Calculations with TPSS in VASP 6.6.1, made for one candidate at a time, are used to identify which of 11 crystals that contain germanium has an effective hole mass of 2.94 mₑ, within 0.10 mₑ. Values of the band gap, taken from earlier calculations, are shown for every candidate in the table.

```
candidate	structure	band gap (eV)
SiGe2SnO8	Imm2	1.6
Sr2HfGeO6	Fm-3m	4.4
ZrGeO4	Cmmm	1.4
ScTaGe2O6	Amm2	3.0
ZnGeO3	R3c	1.5
Si3GeO8	Cmmm	3.8
GeC7	Cm	1.3
Y2SiGeO7	Cm	4.7
KGeI3	cubic perovskite	0.6
GeC	R3m	1.9
TlGeI3	cubic perovskite	0.5
```

Earlier results for crystals that contain germanium show that those with a larger band gap mostly have a larger effective hole mass, and this guides the choice.

For the first candidate, SiGe2SnO8, the effective hole mass comes out as 1.33 mₑ. Too low a result leads to Sr2HfGeO6, a candidate with a larger band gap (4.4 eV). The calculation gives 1.14 mₑ. With Sr2HfGeO6, the value moves away from the target despite the rule of thumb, so the band gap cannot be all that counts. The search proceeds. Because the last result is too low, Y2SiGeO7 is chosen next for its larger band gap, 4.7 eV. It yields 2.90 mₑ. In total three runs were needed to find the crystal that was looked for.